Calculations with PET-MAD-S 1.6 in UPET 0.3.1 are used to find the biaxial strain in the (001) plane that brings the strain normal to the plane of TaNb5N6 (C2/m) to -1.41 %, within 0.10 %. Calculations can be done at -2, -1, +1 and +2 % and at no other setting.

At -1 %, the first run gives 0.71 %.

It is known that a crystal that is stretched in a plane usually gets thinner across it. With the current value too high, the search continues at +2 %, which yields -1.45 %.

With this value the target of -1.41 % is met, and no further run is needed.